### Adjusting the shear strain between [110] and [001] to reach a wanted minimum direct gap in MgS (rock salt)

Our target is a minimum direct gap of 3.24 eV for MgS (rock salt), with a tolerance of 0.01 eV. The quantity to vary is the shear strain between [110] and [001]. Calculations are done with PBE in CP2K. Runs are possible only at the settings 0, +1.5, +3 and +4.5 %.

We begin at 0 %. The result is 3.37 eV. The first setting lies at the end of the range. Its value is too high. So the search continues on the one side that is left, with +3 %. This gives 3.22 eV. The results at 0 % and +3 % bracket the target. The next run is at +1.5 %, between the two. This gives 3.29 eV. The results for +1.5 % and +3 % lie on either side of 3.24 eV. These two settings are neighbours. Neither is within the tolerance. We therefore keep +3 %, whose result is 3.22 eV. The target would be reached at about +2.6 % on a straight line between them.

All runs from this exercise are collected in the following table. The order is the order of calculation.

\begin{tabular}{lr}
\hline
strain (\%) & minimum direct gap (eV) \\
\hline
0 & 3.37 \\
3 & 3.22 \\
1.5 & 3.29 \\
\hline
\end{tabular}